Goal: find the shear strain between [001] and [100] at which NiPdPt2Si4 (Pm) has a mean nearest-neighbour distance of 2.366 Å within 0.001 Å, using r2SCAN calculations in VASP. At settings other than 0, +1.5, +3 and +4.5 %, no runs can be done.

The search begins at 0 %, with a result of 2.374 Å. With the first run at a limit of the range and its value too high, the remaining choices all lie on one side. The run at +3 % yields 2.356 Å.

From the last two results, a straight line suggests roughly +1.3 %. The nearest choice is +1.5 %, which gives 2.366 Å. The target of 2.366 Å is met within the tolerance, and the search is complete after three runs.

Below, the runs appear in the sequence in which they were carried out.

```
strain (%),mean nearest-neighbour distance (Å)
0,2.374
3,2.356
1.5,2.366
```